We search for the biaxial strain in the (001) plane at which the in-plane stress of Zn2Si (antifluorite) reaches −0.7 GPa within 0.2 GPa, computing each run with r2SCAN in the unnamed code. We restrict the calculations to the settings -2, -1, +1 and +2 %, since the setup admits no others.

The first run, at +2 %, gives 1.7 GPa.

So far the value is too high. We know that more stretching needs more tensile stress. The next run therefore uses −1 % and returns −0.8 GPa.

With this result inside the tolerance around the target of −0.7 GPa, the search concludes after two runs.